Consider PdWGe (P-62m). Calculations with PET-OMat-S in UPET are used to find the share of Ge replaced by Si at which its lattice parameter a equals 6.370 Å, to within 0.006 Å. In this exercise the calculations can be carried out only at the settings 0, 33.3, 66.7 and 100 %, so the answer must be chosen from among these values.

Our first run is made at 100 %, and it gives 6.284 Å. With the first setting taken from one end of the range, the value it gives is too low, and so the search can only continue in one direction. Moving on to 66.7 %, we obtain 6.345 Å. That moved towards the target without reaching it, so the next run goes on to 33.3 % and yields 6.373 Å. The result lies within the tolerance, and the search for 6.370 Å is complete after three runs.